This part of the data set records a search for the biaxial strain in the (001) plane that brings the mean nearest-neighbour distance of Cs2Pb2Br3Cl3 (P-4m2) to 3.118 Å, to within 0.002 Å, using calculations with PET-MAD-S 1.6 in UPET. Calculations in this data set can be run only at -1, 0, +1 and +2 %, and no intermediate settings are available.

Starting at +2 %, the value obtained is 3.145 Å. The result up to here was too high. Given that stretching a crystal usually moves its atoms apart, the appropriate next setting was 0 %, and it gave 3.119 Å. With this the search was complete, since the result is within the tolerance.